This section describes a search: at which biaxial strain in the (100) plane does the mean nearest-neighbour distance of InAu10Bi (C2) come to 2.841 Å, within 0.001 Å? The calculations were done with PBEsol, using VASP 6.6.1. The choice is limited to -1.5, -1, -0.5 and 0 %. Runs at other settings are not possible.

We start at 0 % and obtain 2.859 Å. The result so far is too high, and stretching a crystal usually moves its atoms apart. On that basis the search continues with -0.5 %, which returns 2.854 Å. A linear estimate from the last two runs puts the target near -1.80 %. We run at -1.5 %, the closest setting available, and get 2.841 Å. Since this is within the tolerance, we stop here.